## Finding the pressure that gives ScInCdO4 (R3m) a chosen minimum direct gap

At which pressure does the minimum direct gap of ScInCdO4 (R3m) reach 2.706 eV, within 0.010 eV? Calculations with HSE06 in the unnamed plane-wave code answer this. The crystal structures had been relaxed beforehand with another method, PBEsol. For this question the available settings are 0, 2.5, 5, 7.5 and 10 GPa, and the answer must be drawn from among them.

At 10 GPa, the starting point, the result is 2.933 eV. The first run used a setting at one end of the available range, and its value came out too high. Only the settings on one side of it therefore remain, and the next is 5 GPa, which gives 2.829 eV. A linear estimate from the last two runs places the target near -0.9 GPa. We take the nearest available setting, 0 GPa, and obtain 2.712 eV. The result meets the target of 2.706 eV within the tolerance, which ends the search after three runs.